### Adjusting biaxial strain in the (10-10) plane to reach a target minimum direct gap in Ca2TeSe (R-3m)

Target for this series: a minimum direct gap of 2.30 eV for Ca2TeSe (R-3m), within 0.01 eV, by adjusting the biaxial strain in the (10-10) plane. Calculations are done with PBE in VASP 6.6.1. It should be recorded that runs were possible at -3, -2, -1 and 0 % and at no other settings.

At 0 %, the result was 2.44 eV.

Because the first run was made at the extreme setting and its result was too high, the search can proceed in one direction only. The run at -1 % followed and gave 2.37 eV.

A linear estimate from the last two results places the target near -2.0 %. The run at -2 %, the closest setting available, gave 2.30 eV.

The result agrees with the target of 2.30 eV within the tolerance, so no further runs are needed. The search took three runs.

A complete record of the runs, arranged in the order in which they were performed, is given below.

```
strain (%)  minimum direct gap (eV)
0                              2.44
-1                             2.37
-2                             2.30
```